Finding the strain along [010] under uniaxial stress at which GeSnO4 (Cmmm) reaches a target density

Here is how I found the strain along [010] under uniaxial stress at which GeSnO4 (Cmmm) has a density of 6.40 g/cm³, to within 0.01 g/cm³. All runs were done with PET-OMat-S in UPET. I should add that I can only run the calculations at -1.2, 0, +1.2 and +2.4 % and at nothing in between.

To begin with I tried 0 %, which gave 6.33 g/cm³.

Since the value was too low and stretching a crystal usually lowers its density, the sensible next step was -1.2 %. It gave 6.39 g/cm³.

Since this lies within the tolerance, the search was complete after two runs.